Finding the strain along [100] under uniaxial stress at which CsGeI2Br (Pmmm) reaches a target uniaxial stress

At which strain along [100] under uniaxial stress does the uniaxial stress of CsGeI2Br (Pmmm) come to -0.54 GPa, within 0.05 GPa? This question is answered here with PBE calculations in SIESTA. Only the settings -2, -1, +1 and +2 % were available for the runs.

The search begins at -1 %, where the result is -0.26 GPa.

Physics gives a clear hint here: more stretching needs more tensile stress. With the value too high, the next setting to try was -2 %, and it produced -0.53 GPa.

That is within the tolerance, so this run concluded the search.